Among 16 crystals that contain bromine, one is sought whose volume per atom equals 15.050 Å³ within 0.900 Å³. The candidates are calculated one after the other with PBEsol in the unnamed code. For each candidate, the already known mean atomic mass is listed below.

| candidate | mean atomic mass (u) |
|---|---|
| Cs2WBr3Cl3 (R3m) | 88.4 |
| Cs2InPBr6 (P4/mmm) | 89.1 |
| Y2BiSb3Br2O8 (I4mm) | 65.0 |
| Cs2InAgBr6 (Fm-3m) | 96.8 |
| Au2BrCl (I4_1md) | 127.3 |
| Cs4ZrHfI7Br5 (P1) | 116.1 |
| PdSnBr6 (R-3) | 88.1 |
| RbKAl2Br8 (Cmmm) | 68.1 |
| CsAg2BrCl2 (P2_1/m) | 83.2 |
| Ba4I2BrClF4 (I4mm) | 82.9 |
| Li2BrCl (P4/mmm) | 32.3 |
| CaZrAsBr (Pmmm) | 71.5 |
| InSb2BrO4 (P4/mmm) | 62.8 |
| CdSnSbBr (Pmmn) | 108.2 |
| In4I2BrCl (Cm) | 103.6 |
| Cs5RbBr6 (P-3m1) | 102.5 |

Earlier results for crystals that contain bromine show that those with a higher mean atomic mass mostly have a larger volume per atom. This guides the choice of candidates.

The search begins with Y2BiSb3Br2O8. Its volume per atom is calculated to be 16.141 Å³. To lower the result, the search moves to a lower mean atomic mass: InSb2BrO4, with 62.8 u, gives 15.504 Å³. As this agrees with the target value of 15.050 Å³ within the tolerance, this crystal is the one sought.